# Searching crystals of space group P4/mmm that contain palladium for a wanted Debye temperature

The task is to pick, from 11 crystals of space group P4/mmm that contain palladium, one with a Debye temperature of 400.55 K, allowing 10.00 K either way. The Debye temperature of each candidate is calculated with PET-OMat-S in UPET, one at a time.

Here are the candidates with their mean atomic mass, which is known in advance.

```
candidate  mean atomic mass (u)
Fe3Co2Pd                   65.3
AuPd2Sn                   132.1
CuPd2Sn                    98.8
KPd2As2                    80.4
MnNi6Pd                    64.2
AgPd2Sn                   109.9
CoNi6Pd                    64.7
In4CoPd                   104.1
Mn2Pd5Pt                  104.6
CoPdRu2                    91.9
HfAlPd6                   105.5
```

Our choice was guided by earlier results for crystals of space group P4/mmm that contain palladium, which show that those with a higher mean atomic mass mostly have a lower Debye temperature.

We begin the search with Mn2Pd5Pt and obtain a Debye temperature of 289.43 K. We need to bring the value up, so the next crystal should have a lower mean atomic mass. We pick KPd2As2 (80.4 u) and get 258.29 K. With KPd2As2, the value went the wrong way, contrary to what the rule of thumb suggests. Evidently the mean atomic mass alone does not decide the outcome. We carry on. We need to bring the value up, so the next crystal should have a lower mean atomic mass. We pick CoNi6Pd (64.7 u) and get 449.24 K. If the result changes linearly with the mean atomic mass through the last two points, the target lies at about 68.7 u. We therefore take Fe3Co2Pd, whose mean atomic mass of 65.3 u is the closest left, and get 403.19 K. This is the crystal we were looking for, so the search ends here after four runs.